The target is an effective electron mass of 0.092 mₑ, within 0.010 mₑ, among 10 crystals that contain mercury. Calculations with r2SCAN in GPAW were done for one candidate at a time. The crystal structures had already been relaxed with PBEsol before these calculations were done. The table below lists the band gap of each candidate, taken from earlier calculations.

| candidate | band gap (eV) |
|---|---|
| K4HgP2 (R-3m) | 1.354 |
| HgF2 (fluorite) | 1.676 |
| Cd3HgTe2Se2 (Pm) | 0.392 |
| Cs2HgS2 (Pbam) | 2.661 |
| ZnCdHg2Te4 (I-42m) | 0.526 |
| Ga2HgS4 (I-4) | 2.193 |
| In2HgTe4 (I-4) | 0.973 |
| Cs2HgTe2 (Pbam) | 2.170 |
| Rb4HgP2 (R-3m) | 1.114 |
| Zn2HgTeS2 (P3m1) | 0.297 |

In earlier results for crystals that contain mercury, the band gap and the effective electron mass mostly rise together, with a larger band gap going with a larger effective electron mass, and this guided the choice.

1. For the first candidate, Rb4HgP2, the effective electron mass is 0.305 mₑ.
2. The value is above the target, so the next candidate has a smaller band gap. This is Zn2HgTeS2 (0.297 eV), which gives 0.091 mₑ.

This is within the tolerance, so this crystal is the one that was being looked for.